**Matching a required shear modulus within crystals of space group R-3 that contain oxygen**

This memo records a search among 9 crystals of space group R-3 that contain oxygen for a shear modulus of 118 GPa within 2 GPa, calculating one candidate at a time with PBE in the unnamed code. Candidate volumes per atom from earlier calculations are tabulated below.

```
candidate  volume per atom (Å³)
GaInO3                    11.59
Li2NbSbO6                 10.81
NaTaO3                    13.34
MgCoO3                     9.63
VMnB2O6                    9.31
Li2TaSbO6                 10.80
Sc3GaO6                   11.96
Li2TaAsO6                  9.86
MgSiO3                     9.06
```

Earlier results for crystals of space group R-3 that contain oxygen show that a larger volume per atom mostly goes with a lower shear modulus. This guides the choice among crystals of space group R-3 that contain oxygen.

1. First run: Sc3GaO6, giving 73 GPa.
2. To raise the value, a crystal with a smaller volume per atom is taken: MgCoO3, at 9.63 Å³. Its result is 83 GPa.
3. Since the value falls short of the target, MgSiO3 is chosen next for its smaller volume per atom of 9.06 Å³. Result: 117 GPa.

This crystal is the one sought. The search is complete.